The question addressed here is at which biaxial strain in the (110) plane the maximum zone-centre phonon frequency without LO shift of Ca2OsH6 (Fm-3m) comes to 1900.61 cm⁻¹ within 0.90 cm⁻¹. Calculations with MACE-MPA-0 in MACE provide the answer. Calculations are available only at the settings -1, 0, +1 and +2 %.

The search begins at 0 %, where the result is 1912.70 cm⁻¹. The value is above the target, but one result cannot show how the setting should change. A second run at +1 % gives 1906.49 cm⁻¹. A linear estimate from the last two results places the target near +1.9 %. The closest setting available, +2 %, yields 1901.20 cm⁻¹. The result therefore matches the target of 1900.61 cm⁻¹ within the tolerance, and no further runs are needed.